Calculations with PBEsol in VASP 6.6.1, made one candidate at a time, are used to find which of 9 crystals of space group I4/mmm reaches a Drude plasma energy of 5.847 eV, within 0.100 eV. Previous calculations supply the Fermi velocity of all the candidates, gathered in the table below.

```
candidate	mean Fermi velocity (×10⁵ m/s)
LuC2	10.24
Zr2Cd	3.60
Zr2Zn	3.33
Co2NiCu	2.66
NbNi3	4.06
Fe2NiPt	4.32
Au3Pt	8.74
TaAl2Ru	4.37
NbGe3	4.86
```

For crystals of space group I4/mmm, past results indicate that the Fermi velocity and the Drude plasma energy tend to rise together. A higher Fermi velocity therefore points to a higher Drude plasma energy, which informs the next choice.

The search opens with Zr2Zn, and the result is 4.463 eV.

The last result is too low. Going to a higher Fermi velocity means NbGe3, with 4.86 ×10⁵ m/s, and its result is 6.344 eV.

A linear estimate from the two latest results places the target at about 4.46 ×10⁵ m/s in Fermi velocity. TaAl2Ru, at 4.37 ×10⁵ m/s, is the closest remaining candidate, giving 5.910 eV.

At 5.910 eV, TaAl2Ru is close enough to 5.847 eV, so the search ends after three runs.